We searched for the biaxial strain in the (001) plane that gave Sr2ZrSnO6 (I4/m) a volume per atom of 13.901 Å³, within 0.020 Å³. The calculations used rigid-ion Morse in LAMMPS 22 Jul 2025. The available settings were 0, +0.75, +1.5 and +2.25 %. No others could be used.

We started at 0 %. The result was 13.749 Å³. We had a value that was too low. The physics was clear: stretching a crystal usually gives it more volume. So +0.75 % came next. Its result was 13.900 Å³. That fell within the tolerance. No further run was needed.